Search over strain along [010] under uniaxial stress for Ga2O3 (C2/m). Goal: volume per atom 10.60 Å³ ± 0.01 Å³. Each run uses r2SCAN in VASP 6.6.1. Runs are available only at 0, +1.2, +2.4 and +3.6 %.

Run 1 at +3.6 % yields 10.76 Å³. Stretching a crystal usually gives it more volume. With the value too high, the next run uses +1.2 % and gives 10.65 Å³. The last two runs, joined by a straight line, put the target near +0.1 %. The run at 0 %, the closest setting available, gives 10.59 Å³. This is within tolerance. The search ends.